# Search over biaxial strain in the (001) plane for a target volume per atom in AlGa5P6 (Cm)

At which biaxial strain in the (001) plane does AlGa5P6 (Cm) reach a volume per atom of 19.8 Å³, to within 0.1 Å³? This is settled by PBEsol calculations run in VASP 6.6.1. Runs can be done at -2, -1, 0, +1 and +2 % only.

At +1 %, the first calculation returns 20.5 Å³. Because stretching a crystal usually gives it more volume, a value that is too high means stepping toward -1 %. Result: 19.8 Å³. Close enough to 19.8 Å³. Done after two runs.